We looked for the uniaxial strain along x at which the volume per atom of WS2 (P6_3/mmc) comes to 16.46 Å³, allowing a tolerance of 0.03 Å³. Each run used PBEsol in the unnamed code. Bear in mind that we can only look at 0, +0.6, +1.2, +1.8, +2.4 and +3 %, since those are the settings for which runs can be done here.

The first run, at +1.2 %, gives 16.68 Å³. The value so far is too high. Since stretching a crystal usually gives it more volume, the next setting to try is +0.6 %, which gives 16.58 Å³. From the last two runs, a linear estimate places the target at about −0.12 %. At 0 %, the closest available setting, the result is 16.48 Å³. That is close enough to the target of 16.46 Å³, and the search ends.